For AlNi2W (Heusler), the pressure is to be found at which the minimum optical phonon frequency comes to 170 cm⁻¹, with a tolerance of 2 cm⁻¹. The runs are done with PET-OMAD-S in UPET 0.3.1. Runs can be performed at the following settings only: 0, 4, 8, 12 and 16 GPa.

A first run at 0 GPa gives 139 cm⁻¹. Too low a value was returned by the first run, made at an extreme setting. This left settings on a single side, of which 8 GPa was taken next. It gave 156 cm⁻¹. A straight line through the last two runs reaches the target at about 14.6 GPa. The nearest available setting, 16 GPa, gives 170 cm⁻¹. This result is accepted, as it falls within the tolerance of the target. The search required three runs.